What biaxial strain in the (11-20) plane gives Ir (hcp) the mean nearest-neighbour distance we want?

The question here is which biaxial strain in the (11-20) plane brings the mean nearest-neighbour distance of Ir (hcp) to 2.678 Å, within 0.002 Å. We answer it with PBEsol calculations in VASP. The possible settings are 0, +1.2, +2.4 and +3.6 %. Runs at other values are not an option.

The search opens at +3.6 %, with a result of 2.662 Å. The opening run sat at one end of the range of settings, and its value was too low. With only one direction left to explore, we move to +2.4 %, which produces 2.679 Å. That is within the tolerance, so the search ends here after two runs.